Selection of crystals that contain tellurium by band gap

The search seeks, among 10 crystals that contain tellurium, one with a band gap of 2.2 eV to within 0.1 eV, calculating each candidate in turn with HSEsol in VASP. All structures are those obtained by prior relaxation with PBEsol. Each candidate's mean atomic mass, known in advance, is given below.

<table>
<tr><th>candidate</th><th>mean atomic mass (u)</th></tr>
<tr><td>HgPbTe2 (P3m1)</td><td>165.7</td></tr>
<tr><td>InTe (I4/mcm)</td><td>121.2</td></tr>
<tr><td>Cd5TeSe2S2 (I-4m2)</td><td>91.2</td></tr>
<tr><td>CdHgTeSe (Pmm2)</td><td>129.9</td></tr>
<tr><td>MgTe (wurtzite)</td><td>76.0</td></tr>
<tr><td>BaHgTe2 (R-3m)</td><td>148.3</td></tr>
<tr><td>CdPbTeSe (P3m1)</td><td>131.5</td></tr>
<tr><td>Zn6Te5Se (Cm)</td><td>92.4</td></tr>
<tr><td>Mg2HgTe3 (P3m1)</td><td>105.3</td></tr>
<tr><td>NaYbTe2 (R-3m)</td><td>112.8</td></tr>
</table>

Candidates are selected according to a trend among crystals that contain tellurium: earlier results show that a higher mean atomic mass mostly goes with a smaller band gap. Calculation begins with MgTe, whose band gap is 3.2 eV. To lower the result, Mg2HgTe3, with a higher mean atomic mass of 105.3 u, is calculated next: 1.2 eV. A straight line through the last two results puts the target at a mean atomic mass of about 90.6 u. Of those left, Cd5TeSe2S2 comes nearest (91.2 u) and gives 1.3 eV. No untried candidate has a mean atomic mass between 76.0 u and 91.2 u, the interval in which the sought crystal is expected to lie according to the results so far and the rule guiding the search. The search therefore closed with Cd5TeSe2S2 as the closest case, at 1.3 eV.